# Tuning the band gap of BaAg2S2 (P-3m1) by biaxial strain in the (10-10) plane

The biaxial strain in the (10-10) plane is varied until the calculated band gap of BaAg2S2 (P-3m1) comes within 0.001 eV of 0.811 eV. All runs use PBEsol in ABINIT. No settings other than -3, -1.5, 0, +1.5 and +3 % are accessible to calculation.

At 0 %, the first run yields 0.798 eV.

This value is too low, and a single run does not show which way to go. A second run is therefore made at +3 %, giving 0.642 eV.

The previous step took the value away from the target. On the other side, at −1.5 %, the result is 0.808 eV.

The next run continues in the same direction, to −3 %, as the last step did not go far enough. It gives 0.811 eV.

This satisfies the tolerance. In total the search comprised four runs.